Target: a mean nearest-neighbour distance of 1.996 Å ± 0.006 Å for TiO2 (rutile). Setting varied: share of Ti replaced by Sn. Method: HSE06, run in VASP 6.6.1. The accessible settings are limited to 0, 25, 50, 75 and 100 %.

Starting at 0 %, the result is 1.941 Å. The value from the first run, taken at an end of the range, is too low. This leaves the settings on one side only, and 25 % comes next, giving 1.955 Å. By a straight line through the last two points, the target lies at about 98 %. 100 % is nearest and gives 2.060 Å. Drawing a straight line through the last two results puts the target near 54 %. The run at 50 %, the nearest setting, gives 1.965 Å. A straight line through the last two runs reaches the target at about 66 %. The nearest available setting is 75 %, which gives 1.998 Å. That is within the tolerance. The search stops here, after five runs.

In order, the runs were as follows.

```
share replaced (%)  mean nearest-neighbour distance (Å)
0                                                 1.941
25                                                1.955
100                                               2.060
50                                                1.965
75                                                1.998
```